Among 13 crystals of space group R-3m, one with a Young's modulus of 267.8 GPa is wanted, to within 6.0 GPa. The Young's modulus is obtained for each candidate in turn with rigid-ion Morse, using LAMMPS. Values of the volume per atom for all candidates, obtained in earlier calculations, are collected in the table below.

| candidate | volume per atom (Å³) |
|---|---|
| Mg2Sc3AlO8 | 11.412 |
| MgCoO2 | 9.538 |
| Ti2MnNi3O8 | 10.848 |
| Mg3ZnO4 | 9.406 |
| Mg2ScAl3O8 | 10.096 |
| Ca3Zn2O5 | 11.735 |
| Cr3FeCo2O8 | 10.475 |
| SrCaO2 | 15.201 |
| Zr3GeO8 | 10.541 |
| MgZn4O5 | 9.145 |
| Mg5Zn2O7 | 9.389 |
| Mg4MnO5 | 9.796 |
| Mg3ZnSn2O8 | 11.508 |

In earlier results for crystals of space group R-3m, a lower Young's modulus was mostly found where the volume per atom was larger. This relation, limited to crystals of space group R-3m, is used to select candidates. The search starts with Mg3ZnO4, which gives 259.2 GPa. That falls short, so the next candidate is MgZn4O5, with a smaller volume per atom of 9.145 Å³. The calculation gives 277.6 GPa. Too high, so the search moves to a larger volume per atom. Mg5Zn2O7, at 9.389 Å³, yields 260.3 GPa. Summary of the unsuccessful search: according to the rule used and the results to date, the required volume per atom lies between 9.145 Å³ and 9.389 Å³. No candidate left untried falls in that range. Closest value: 260.3 GPa, obtained for Mg5Zn2O7.